Finding the pressure that gives KSi2BO6 (P2_12_12_1) the wanted minimum direct gap

Using PBEsol in the unnamed plane-wave code, we look for the pressure at which the minimum direct gap of KSi2BO6 (P2_12_12_1) equals 5.71 eV to within 0.02 eV. Keep in mind that calculations are available only at 0, 1.5, 3 and 4.5 GPa, so the answer has to be one of these settings.

At 0 GPa, the first calculation yields 5.45 eV.

A value that is too low at an extreme setting leaves only one direction open. Accordingly, 1.5 GPa was examined next, and it gave 5.59 eV.

The linear estimate through the last two runs is about 2.8 GPa. At 3 GPa, the nearest setting available, the result is 5.72 eV.

The target is met within the tolerance, and the search is complete.